This search looks for the share of Nb replaced by V that gives Nb4N5 (I4/m) a volume per atom of 9.9 Å³, within 0.1 Å³. Each run is a calculation with PET-MAD-S 1.6 in UPET 0.3.1. The calculations could be run only at 0, 25, 50, 75 and 100 %.

At 100 %, the first calculation yields 9.0 Å³. The first result, from an end of the range, was too low. All remaining settings lie on one side of it. The next choice is 50 %. That run returns 10.3 Å³. Drawing a straight line through the last two results points to about 65 %. The closest setting we can use is 75 %. It gives 9.9 Å³. This meets the target closely enough, and the search ends.

The table that follows sums up the runs, from first to last.

```
share replaced (%)  volume per atom (Å³)
100                                  9.0
50                                  10.3
75                                   9.9
```